# Finding the biaxial strain in the (001) plane that gives CoNiPt6Si8 (Cm) a target volume per atom

At which biaxial strain in the (001) plane does the volume per atom of CoNiPt6Si8 (Cm) reach 14.420 Å³, within 0.020 Å³? You answer this with PBEsol calculations in VASP. Only the settings 0, +1, +2 and +3 % are available for runs.

The search begins at 0 %, which gives 14.092 Å³. So far the result is too low. We know that stretching a crystal usually gives it more volume. This tells us which side to search, and the next run uses +1 %, which gives 14.247 Å³.

A straight line through the last two runs reaches the target at about +2.1 %. The nearest available setting is +2 %, which gives 14.408 Å³. The value is within the tolerance, and the search ends after three runs.